**Finding the strain along [010] under uniaxial stress that gives TaW12Mo (P-1) its target mean nearest-neighbour distance**

For TaW12Mo (P-1), we are looking for the strain along [010] under uniaxial stress that gives a mean nearest-neighbour distance of 2.721 Å within 0.001 Å. Each run is an r2SCAN calculation in the unnamed code. Runs are only possible at 0, +1, +2 and +3 %.

The first run, at +2 %, gives 2.727 Å. Too high so far. To see which way the value moves, we ran a second point at 0 % and got 2.736 Å.

From the last two points, a straight line hits the target at roughly +3.3 %. The closest setting on offer is +3 %, with a result of 2.721 Å. That result falls inside the tolerance, which completes the search.

All runs from this round are collected below, oldest first.

```
strain (%)  mean nearest-neighbour distance (Å)
2                                         2.727
0                                         2.736
3                                         2.721
```